Here are 13 crystals of space group Cc. We want one whose density comes to 4.833 g/cm³, within 0.090 g/cm³. Candidates are calculated one after another with PET-OMAD-S+D3(BJ) in UPET 0.3.1. Before any calculation, the mean atomic mass of every candidate is at hand:

```
candidate,mean atomic mass (u)
InP3O9,27
BaSeS,83
AlAgSeS,61
Ge2SiN4,33
Cd3Se2S,88
Mg2CdSe3,66
Zn3GaBN4,37
AsNO,35
Si3Ge3N8,30
Al2S3,30
Zn3AlGaN4,39
TaNb3P4,73
ZnSiS3,38
```

Earlier results for crystals of space group Cc show a pattern. Those with a higher mean atomic mass mostly have a higher density. That helps steer the search.

The first candidate is Zn3AlGaN4. Its density comes out at 4.651 g/cm³. The result falls short. We turn to a crystal with a higher mean atomic mass: AlAgSeS, at 61 u. Its result is 4.753 g/cm³. It lies within the tolerance, so this is the crystal that was sought. The search took two runs.